HfTaC2 (P4/mmm): finding the pressure that gives the wanted Fermi velocity

To find the pressure at which the Fermi velocity of HfTaC2 (P4/mmm) comes to 8.738 ×10⁵ m/s, give or take 0.010 ×10⁵ m/s, I did a series of r2SCAN runs in VASP. The only settings available for runs are 0, 5, 10, 15 and 20 GPa.

At 0 GPa the result is 8.509 ×10⁵ m/s. Since the starting setting was already an extreme one and the result was too low, I could only move in one direction. The next run, with 10 GPa, gives 8.637 ×10⁵ m/s. A straight line through the last two runs reaches the target at about 17.9 GPa. The nearest setting available is 20 GPa, which gives 8.735 ×10⁵ m/s. This meets the target of 8.738 ×10⁵ m/s within the tolerance, and I stopped after three runs.